The goal here is to find, among 9 crystals with the rock-salt structure, a crystal with a volume per atom of 27.2 Å³, within 0.9 Å³. Each candidate is calculated separately with rSCAN in VASP 6.6.1. The table below lists the mean atomic mass of each candidate, which is already known.

```
candidate  mean atomic mass (u)
ScSe                         62
GeC                          42
SnBi                        164
AlAs                         51
ZrC                          52
TiC                          30
VN                           32
HfC                          95
BaS                          85
```

The choice of candidate is guided by earlier results for crystals with the rock-salt structure, in which a higher mean atomic mass mostly came with a larger volume per atom. For TiC, the first candidate, the calculated volume per atom is 10.1 Å³. Since the result is below the target, we look for a higher mean atomic mass. HfC, at 95 u, gives 12.4 Å³. The value falls short of the target, so we go to a higher mean atomic mass. For SnBi (mean atomic mass 164 u), the result is 31.6 Å³. After three runs, the search ends without a match. From the results so far and the rule that guided the search, the crystal we are looking for should have a mean atomic mass between 95 u and 164 u. However, none of the untried candidates falls in that range. The closest result was that of SnBi, at 31.6 Å³.